## Mean nearest-neighbour distance of TiO2 (C2/m) as a function of strain along [010] under uniaxial stress

We determine, with Buckingham calculations in LAMMPS 22 Jul 2025, the strain along [010] under uniaxial stress that brings the mean nearest-neighbour distance of TiO2 (C2/m) to 1.878 Å within 0.001 Å. Calculations are available only at -1.5, -0.75, 0, +0.75 and +1.5 %.

At 0 %, the first run yields 1.885 Å.

Given that stretching a crystal usually moves its atoms apart and that the present value is too high, the next run uses -1.5 %. Its result is 1.878 Å.

This meets the target of 1.878 Å within the tolerance, and no further runs are needed.